Search over biaxial strain in the (001) plane for a wanted band gap in AlGa3O6 (Cm)

Goal: the biaxial strain in the (001) plane at which AlGa3O6 (Cm) has a band gap of 2.679 eV, within 0.006 eV. Calculations with PBEsol in VASP. Runs are possible only at -1.5, -1, -0.5 and 0 %.

Beginning at 0 %: 2.635 eV. Since the first run already sat at an end of the range and came out too low, the search can only move the other way. -1 % gives 2.723 eV. A straight line through the last two runs reaches the target near -0.50 %. The nearest available setting is -0.5 %, which gives 2.680 eV. This is within tolerance, and the search ends after three runs.